# Selecting from crystals that contain antimony by minimum direct gap

One at a time, 12 crystals that contain antimony are calculated with LDA in VASP until one has a minimum direct gap of 1.085 eV, within 0.090 eV.

The volume per atom of the candidates, taken from earlier calculations, is listed below.

```
candidate              volume per atom (Å³)
Al6SbAs5 (P3m1)                        23.5
ZnCdSb3I (Cc)                          29.5
Al2GaSb3 (Imm2)                        28.5
ScPdSb (half-Heusler)                  20.3
Ba6Na2BiSbO12 (R-3)                    16.4
BaCdSbF (P4/nmm)                       24.0
Al2InSb2As (I-4m2)                     28.0
Li2NbSbO6 (R-3)                        10.2
ScNiSb (half-Heusler)                  17.8
Al2GaSb2As (Imm2)                      26.4
ScPtSb (half-Heusler)                  20.6
NbIn2SbO8 (P2)                         11.8
```

Earlier results for crystals that contain antimony show that those with a larger volume per atom mostly have lower values of minimum direct gap. This guides the choice.

The first result, for Al2InSb2As, is 0.368 eV.

That is too low, so a crystal with a smaller volume per atom comes next: Al6SbAs5, with 23.5 Å³. It gives 0.761 eV.

By a straight line through the last two points, the target lies at a volume per atom near 19.8 Å³. The closest candidate left, ScPdSb at 20.3 Å³, yields 1.277 eV.

A linear estimate from the last two results points to a volume per atom of about 21.5 Å³. The nearest remaining candidate is ScPtSb, at 20.6 Å³, which gives 1.031 eV.

This crystal is the one looked for, found after four runs.